Runs with SevenNet-0+D3(BJ) in SevenNet are made on 12 crystals that contain germanium, one candidate at a time, to find one with a transverse speed of sound of 1.628 km/s to within 0.100 km/s.

Below, for each candidate, is its mean atomic mass, which is known beforehand.

```
candidate   structure  mean atomic mass (u)
In2Cd3GeO8         Cm                  54.8
Li8SiGeO8        Amm2                  15.8
HfGeO4             Pc                  52.5
MgZnGeO4           Cm                  32.3
Na3AlGeSe        Ima2                  41.3
ScInSiGeO7         P1                  33.9
Sc2SiGeO7          Cm                  27.5
ZrHfGe2O8       I-4m2                  45.2
MgGeO3            R32                  29.0
HfGeO4           C2/m                  52.5
Li8Ge2SO7          Pm                  19.2
Cs2GePbCl6      Fm-3m                  75.8
```

Previous results suggest that, for crystals that contain germanium, the transverse speed of sound is mostly lower where the mean atomic mass is higher. Candidates are picked with this in mind.

First up is In2Cd3GeO8, which gives 1.913 km/s.

Since that is too high, Cs2GePbCl6 is run next for its higher mean atomic mass (75.8 u). It gives 1.593 km/s.

This crystal is the one sought, and the search ends.